### Finding the share of Sr replaced by Ca at which SrMg2 (P6_3/mmc) reaches a set mean nearest-neighbour distance

For SrMg2 (P6_3/mmc), the share of Sr replaced by Ca is sought that brings the mean nearest-neighbour distance to 3.405 Å, within 0.006 Å, using PET-MAD-S 1.6 calculations in UPET. Only the settings 0, 25, 50, 75 and 100 % can be computed.

Starting at 100 %, the value is 3.291 Å. An extreme setting was tried first and returned a value below the target. The search continues on the one side left, with 50 %, which gives 3.349 Å. The linear estimate from the last two runs is about 2 %. The closest setting available is 0 %, which gives 3.407 Å. The result lies close enough to 3.405 Å, within the tolerance, and the search is complete.